At what pressure would the bulk modulus of NbB2 (P6/mmm) reach 303.07 GPa, within 2.00 GPa? Calculations with PBEsol in VASP were used to find out. Only a fixed set of settings was available for the simulations: 0, 2, 4, 6 and 8 GPa.

The initial run was made at 6 GPa and gave 326.81 GPa.

The value was above the target, but one run gave no direction, so the next was made at 2 GPa, giving 311.00 GPa.

A linear estimate from the last two runs put the target near 0.0 GPa, so the run was made at 0 GPa, the closest setting available. It gave 303.03 GPa.

That was close enough to 303.07 GPa, and the search ended after three runs.